### Biaxial strain in the (001) plane as a route to a target in-plane stress in Y5Ni2Bi (I4/mcm)

At which biaxial strain in the (001) plane does the in-plane stress of Y5Ni2Bi (I4/mcm) reach 1.74 GPa, within 0.10 GPa? Calculations with PBEsol in VASP 6.6.1 answer this. Runs could be performed at -2.4, -1.2, +1.2 and +2.4 % and at no other settings.

Starting at -1.2 %, the value obtained is -0.65 GPa. The value so far was too low. Since more stretching needs more tensile stress, the next run moved to +1.2 %, which gave 0.85 GPa. On a straight line through the two latest results, the target falls at about +2.6 %, and the run at +2.4 %, the nearest available setting, gives 1.81 GPa. The result falls within the tolerance, which concluded the search.

All of the runs just described appear in the table below, arranged in the order they were performed.

| strain (%) | in-plane stress (GPa) |
|---|---|
| -1.2 | -0.65 |
| 1.2 | 0.85 |
| 2.4 | 1.81 |